Finding a crystal with a wanted effective electron mass among crystals that contain zinc

Among 12 crystals that contain zinc, one with an effective electron mass of 0.28 mₑ, within 0.01 mₑ, is sought. Candidates are calculated one at a time with r2SCAN in GPAW 26.7.0. Earlier calculations supply the minimum direct gap for all candidates, which are listed here.

```
candidate             minimum direct gap (eV)
Mg5ZnO6 (P31m)                            3.7
ZnCd3S4 (Pm)                              1.7
Zn2CdS3 (Cmc2_1)                          2.3
ScZn4InO7 (P6_3/mmc)                      1.8
Mg3Zn5O8 (Pm)                             2.1
TiZnBr6 (R-3)                             1.5
Ca3ZnO4 (Pm-3m)                           1.8
ZnAl2O4 (spinel)                          4.8
Zn3CdO4 (Amm2)                            0.7
Mg3Zn3In4N8 (C2)                          0.3
Zn2Cd3Se2S3 (Cm)                          1.5
Mg3Zn3Se5S (Cm)                           2.3
```

The choice rests on earlier results for crystals that contain zinc, in which a larger minimum direct gap mostly comes with a larger effective electron mass.

1. Calculated first, ZnCd3S4 gives an effective electron mass of 0.16 mₑ.
2. That lies below the target. Choosing a larger minimum direct gap leads to Mg3Zn5O8, at 2.1 eV, which gives 0.28 mₑ.

This crystal is the one that was looked for, so the search ends here.